I want the thickness of a film with (100) faces at which the density of states near the Fermi level of RhW (Pmma) reaches 0.746 states/eV per atom, within 0.010 states/eV per atom. I calculate it with rev-vdW-DF2 in CP2K. I relaxed all crystal structures with r2SCAN before these calculations. I can only run the calculation at 6.6, 8.8, 11 and 13.2 Å.

At 11 Å the result is 0.805 states/eV per atom. The result is too high. With only one point I do not know which way to move, so I run 8.8 Å: 0.841 states/eV per atom. Wrong direction. I go to the other side, 13.2 Å. It gives 0.748 states/eV per atom. This result is within the tolerance, so no further runs are needed.